## Exercise: choosing from point defects in crystals that contain phosphorus by change in volume per atom

The exercise asked which of 13 point defects in crystals that contain phosphorus had a change in volume per atom of 1.64 %, within 0.10 %. The change in volume per atom was calculated with PBE in VASP, one candidate at a time.

Earlier calculations had given the distance to the site's neighbours for every candidate. These values are collected in the following table.

| candidate | crystal structure | defect | mean distance to neighbours (Å) |
|---|---|---|---|
| AlInP2 | P3m1 | Sn-doped, cell of 32 atoms | 2.6176 |
| Ga4PN3 | P3m1 | Ge-doped, cell of 32 atoms | 2.3681 |
| AlGa2AsP2 | P3m1 | Ge-doped, cell of 24 atoms | 2.4543 |
| GaInP2 | P3m1 | 16.7% Cd | 2.5789 |
| GaBP2 | P-4m2 | 25% Cd | 2.4203 |
| Ga3In2P5 | Imm2 | Sn-doped, cell of 30 atoms | 2.6130 |
| AlIn2AsP2 | P3m1 | Se-doped, cell of 24 atoms | 2.7071 |
| LiMgP | P-62m | 5.56% Te | 2.8788 |
| In4As3P | Cm | 8.33% Si | 2.6058 |
| In2AsP | R3m | Zn-doped, cell of 28 atoms | 2.4602 |
| Zn2HgSn3P6 | P-4m2 | In-doped, cell of 24 atoms | 2.5664 |
| Mg2PCl | R3m | Te-doped, +1.2% biaxial strain in the (0001) plane, cell of 28 atoms | 2.8159 |
| LaNi2P2 | I4/mmm | Co-doped, cell of 25 atoms | 2.2761 |

For point defects in crystals that contain phosphorus, earlier results indicated that a larger distance to the site's neighbours mostly went with a larger change in volume per atom. We used this to choose among the candidates. For the first candidate, Sn-doped AlInP2, the calculation gave 1.95 %. Being too high, the result led to the choice of GaInP2 with 16.7% Cd, a crystal with a smaller distance to the site's neighbours of 2.5789 Å, which yielded 1.67 %. The search was finished after two runs: the value for GaInP2 with 16.7% Cd came to 1.67 %.